Finding the biaxial strain in the (001) plane at which SiGe (zinc blende) reaches a set volume per atom

The volume per atom of SiGe (zinc blende) should reach 21.07 Å³ within 0.03 Å³. The biaxial strain in the (001) plane is varied to find the point. Method: Tersoff, program: LAMMPS 22 Jul 2025. Calculations can be done for -2.4, -1.6, -0.8 and 0 % and for no other settings.

The first run is at 0 %. It gives 21.27 Å³. The value so far is too high. It is known that stretching a crystal usually gives it more volume. So the next setting is -1.6 %. It gives 20.87 Å³.

A straight line through the last two runs reaches the target at about -0.80 %. The nearest available setting is -0.8 %. It gives 21.07 Å³. This lies within the tolerance. The search ends.